Which of 14 crystals that contain aluminium has a volume per atom of 19.85 Å³, within 0.40 Å³? The volume per atom is calculated for one candidate at a time with GFN1-xTB in tblite 0.8.0.

The table below lists the known mean atomic mass of every candidate.

```
candidate          mean atomic mass (u)
AlGa3SbP3 (Pmm2)                  56.35
AlB7P4N4 (Pmm2)                   17.66
Al2Ga2As2PN (Pm)                  48.53
GaAl3As4 (Amm2)                   56.29
Al3GaAs2P2 (Pm)                   45.31
Al2Ga4As5P (P3m1)                 61.54
Al3BP4 (P-43m)                    26.96
AlB3N4 (P-43m)                    14.43
Al3GaInP5 (R3m)                   42.04
Al6GaBiAs6 (R3m)                  63.58
Al2GaInBAs5 (R3m)                 62.39
Al2InBP4 (Pmm2)                   37.94
Al4Ga3As6N (R3m)                  55.76
AlGa3InAsP4 (Cm)                  54.98
```

Earlier results for crystals that contain aluminium show a tendency for the volume per atom to be larger when the mean atomic mass is higher. This is used to guide the selection.

1. The first candidate is Al4Ga3As6N, with a volume per atom of 21.09 Å³.
2. With the result above the target, we continue with Al2Ga2As2PN, whose mean atomic mass is lower at 48.53 u. It gives 19.85 Å³.

With this result, the crystal sought has been found, after two runs in total.